### Tuning the lattice parameter a of ZnNi2Ge (Heusler) by adjusting the pressure

The aim here is to find the pressure at which ZnNi2Ge (Heusler) has a lattice parameter a of 5.722 Å, give or take 0.003 Å, using calculations with r2SCAN in the unnamed code. Only certain settings are open to the calculations here, namely 0, 1.5, 3 and 6 GPa.

At 0 GPa, the starting point, the result is 5.736 Å. So far the value is too high. Since pressure usually shortens the lattice parameters, the next setting to try is 1.5 GPa, which gives 5.720 Å. This falls within the tolerance of the target, and the search ends after two runs. To hit 5.722 Å exactly, interpolation between the runs suggests a setting of about 1.31 GPa.